### Searching crystals of space group R3 that contain antimony for a target density

Target: a density of 12.12 g/cm³, within 0.20 g/cm³. The candidates are 12 crystals of space group R3 that contain antimony. Their density is calculated one by one with MACE-MPA-0 in MACE 0.3.16.

Known values of the mean atomic mass for the candidates are these.

```
candidate	mean atomic mass (u)
Ga2InSb3	103
NiSbO3	46
ScMn2SbO6	37
Mn2BiSbO6	54
Ag6SbPS6	71
PdPt3Bi7Sb	190
Li2TaSbO6	41
KNaSb2O6	40
Pt4SbP7	93
PdPt3BiSb7	146
Ti2AgSbO6	42
BaSrScSbO6	49
```

Earlier results cover crystals of space group R3 that contain antimony. In them, a higher density usually accompanies a higher mean atomic mass. That trend guides which candidate comes next.

NiSbO3 is calculated first. Its density is 6.23 g/cm³. That is too low. The next candidate has a higher mean atomic mass. It is PdPt3BiSb7, with a mean atomic mass of 146 u. It gives 10.13 g/cm³. The value falls short. A higher mean atomic mass should help. PdPt3Bi7Sb has 190 u and gives 12.03 g/cm³. This crystal is the one sought. The search ends.